**Searching crystals of space group Fddd for a target density**

Using the unnamed code at the PBE level, we looked for a crystal among 12 crystals of space group Fddd whose density is 2.61 g/cm³, within 0.20 g/cm³, one calculation at a time. Known values of the mean atomic mass for the candidates are as follows.

```
candidate,mean atomic mass (u)
TiGe2,64.4
CaO,28.0
Ru2W,128.7
B,10.8
BN,12.4
Ti,47.9
Ni,58.7
TiSi2,34.7
TiC2,24.0
As,74.9
AlP2,29.6
MoSi2,50.7
```

Among earlier results for crystals of space group Fddd, those with a higher mean atomic mass mostly have a higher density, which guides the choice here.

The first candidate is MoSi2, with a density of 6.21 g/cm³.

That is too high, so next is a crystal with a lower mean atomic mass: BN, at 12.4 u. It gives 2.71 g/cm³.

So this is the one, and the search is complete after two runs.